A target volume per atom among crystals that contain magnesium

Which of 15 crystals that contain magnesium has a volume per atom of 32.519 Å³, within 0.900 Å³? Calculations with SevenNet-l3i5 in SevenNet, one candidate at a time, can find out.

Each candidate comes with a known mean atomic mass, shown in the following table.

\begin{tabular}{lrr}
\hline
candidate & structure & mean atomic mass (u) \\
\hline
MgCd2Hg3Te6 & P3m1 & 135 \\
Mg3Se2S & P3m1 & 44 \\
Sr2MgWO6 & Fm-3m & 48 \\
MgHgSe2 & P3m1 & 96 \\
Mg2SiO4 & I-42d & 20 \\
MgZn2CdTe4 & P3m1 & 97 \\
Ca6MgAu & C2/m & 58 \\
MgZnSi2N4 & P2\_1 & 25 \\
SrMg2N2 & P4mm & 33 \\
Mg2Cd2TeS3 & Pmmm & 62 \\
Mg6BiSbAs2 & Ama2 & 63 \\
Mg3HfSn2O9 & P4/mmm & 42 \\
MgTeH2O5 & C2/c & 26 \\
Mg3P2 & P-3m1 & 27 \\
KMgSb & P4/nmm & 62 \\
\hline
\end{tabular}

For crystals that contain magnesium, earlier calculations suggest that the volume per atom is mostly larger when the mean atomic mass is higher. The choice of candidates follows that trend.

Starting with MgCd2Hg3Te6, the calculation gives 36.467 Å³. Above the target, then. Next in line is MgHgSe2, chosen for its lower mean atomic mass of 96 u, and it gives 28.986 Å³. Since the value is below the target, MgZn2CdTe4 follows, its mean atomic mass of 97 u being higher. It returns 32.556 Å³. This crystal fits, and the search ends here.